Finding the strain along [001] under uniaxial stress that gives Sc2Ga5InN8 (P-42m) the wanted transverse strain

I want to know at which strain along [001] under uniaxial stress the transverse strain of Sc2Ga5InN8 (P-42m) comes to 0.373 %, within 0.080 %. To find out, I run PBEsol calculations in the unnamed plane-wave code. For this question, I am limited to -2, -1, +1 and +2 %.

The first run, at +2 %, gives −0.766 %. My result is too low at this point. Since a crystal that is stretched in one direction usually shrinks across it, the next setting should be +1 %. It gives −0.388 %. A linear estimate based on the last two runs gives about −1.0 %. Since −1 % is the nearest setting available, I run it and find 0.396 %. That is close enough to the target of 0.373 %, and I stop after three runs.

To close, I list the runs described above in the table below, kept in the order in which I ran them.

| strain (%) | transverse strain (%) |
|---|---|
| 2 | −0.766 |
| 1 | −0.388 |
| −1 | 0.396 |